# Search for the biaxial strain in the (0001) plane that gives Al2O3 (R-3c) the wanted volume per atom

At which biaxial strain in the (0001) plane does the volume per atom of Al2O3 (R-3c) reach 8.832 Å³, within 0.030 Å³? This was determined with PBE calculations in Quantum ESPRESSO. At -2, -1, 0, +1 and +2 %, and at no other setting, runs could be performed.

Starting at −2 %, the calculation yields 8.444 Å³. Given that stretching a crystal usually gives it more volume, and that the value so far is too low, the next setting is 0 %. It gives 8.710 Å³. Joining the last two runs by a straight line gives an estimate of about +0.9 %, and the closest setting that can be used, +1 %, gives 8.844 Å³. With this value inside the tolerance, the search is complete.